# Screening crystals of space group P2_1/c by mean nearest-neighbour distance

The question for this part of the work was which of 10 crystals of space group P2_1/c reaches a mean nearest-neighbour distance of 1.5621 Å, within 0.0400 Å. We answered it with r2SCAN calculations in VASP, one candidate after another.

The table below gives the mean atomic mass of each candidate, which was known before the search began.

| candidate | mean atomic mass (u) |
|---|---|
| AuTeI | 150 |
| SiS2O6 | 21 |
| RuAs4 | 80 |
| Ca2MgWO6 | 38 |
| Pt5Te4 | 165 |
| Pt5Se4 | 143 |
| Pt5S4 | 123 |
| Na3YCl6 | 37 |
| K2TiCl6 | 38 |
| GeSe2O6 | 36 |

The selection was guided by the trend seen earlier for crystals of space group P2_1/c, in which a higher mean atomic mass mostly comes with a larger mean nearest-neighbour distance. We began with Na3YCl6 and obtained a mean nearest-neighbour distance of 2.6723 Å. With the value above the target, we moved to SiS2O6, whose mean atomic mass of 21 u is lower, and found 1.5695 Å. This is the crystal that was sought, so the search ended here after two runs.